Goal: an elastic constant C33 of 59.73 GPa, within 2.00 GPa. Candidates: 11 crystals of space group P-4m2. Method: PET-MAD-S 1.6 in UPET, one candidate per run.

Each candidate's volume per atom has been calculated before. The values are listed below.

```
candidate,volume per atom (Å³)
Cd2PbP2,23.298
Ba2CdSe2F2,25.098
GaAlAs2,22.884
ZnPbP2,24.025
La2CuPdSb4,25.297
ZnCdTe2,31.711
TiVC2,12.280
Mg2PbP2,22.185
Sr2CdSe2F2,22.389
InAlSb2,32.126
Ca2CdSe2F2,20.049
```

Earlier results for crystals of space group P-4m2 show that a larger volume per atom mostly goes with a lower elastic constant C33. This guides the choice.

The search begins with Sr2CdSe2F2, which gives 81.92 GPa. Since the result is too high, we choose a crystal with a larger volume per atom. This is Ba2CdSe2F2, at 25.098 Å³. Its result is 59.92 GPa. So the search ends with this crystal, close enough to 59.73 GPa.